To find which of 9 crystals that contain tungsten reaches an effective hole mass of 6.03 mₑ (within 0.10 mₑ), I calculated candidates one after the other using PBE in SIESTA 5.4.2.

For each candidate, the minimum direct gap is known from previous calculations:

<table>
<tr><th>candidate</th><th>minimum direct gap (eV)</th></tr>
<tr><td>CaZnW2O8 (P2)</td><td>3.20</td></tr>
<tr><td>CdHgW2O8 (P2)</td><td>2.57</td></tr>
<tr><td>Ca2WMoO8 (C2)</td><td>3.19</td></tr>
<tr><td>SrLaTlWO6 (F-43m)</td><td>2.39</td></tr>
<tr><td>TiWO5 (Pm)</td><td>1.59</td></tr>
<tr><td>WSnO5 (Pm)</td><td>1.10</td></tr>
<tr><td>Li2ZrWO6 (R3)</td><td>3.13</td></tr>
<tr><td>CaWO4 (I4_1/amd)</td><td>4.25</td></tr>
<tr><td>HfWH2O6 (R-3)</td><td>2.50</td></tr>
</table>

Among crystals that contain tungsten, a larger minimum direct gap has mostly gone with a larger effective hole mass in earlier results. That steered which candidate I picked next.

SrLaTlWO6 came first and gave 0.99 mₑ.

The value was below the target. Going to a larger minimum direct gap meant CaWO4, at 4.25 eV, which gave 6.02 mₑ.

Since this is within the tolerance, this crystal is the answer, found after two runs.